# Tuning the volume per atom of TiTaSiGe (Pmmm) by biaxial strain in the (001) plane

We search for the biaxial strain in the (001) plane that brings the volume per atom of TiTaSiGe (Pmmm) to 16.27 Å³ ± 0.03 Å³, using rev-vdW-DF2 in CP2K. Calculations are available only at -2, -1, 0, +1 and +2 %.

At 0 %, the first calculation yields 15.92 Å³. Because stretching a crystal usually gives it more volume, a value that is too low points to +2 % as the next setting. That run gives 16.26 Å³. With the result this close to 16.27 Å³, within the tolerance, no further runs are needed. The search took two runs.